Finding the strain along [001] under uniaxial stress that gives Ti4Si7Ge (C2) a chosen density

Here we look for the strain along [001] under uniaxial stress at which the density of Ti4Si7Ge (C2) equals 4.487 g/cm³, within 0.005 g/cm³, based on PBEsol calculations in VASP. Runs are available only at the following settings: 0, +1, +2 and +3 %.

At +1 %, the starting point, the result is 4.519 g/cm³. The value so far is too high. Since stretching a crystal usually lowers its density, the next setting to try is +2 %, and it gives 4.487 g/cm³. This result is close enough to the target of 4.487 g/cm³, and the search stops after two runs.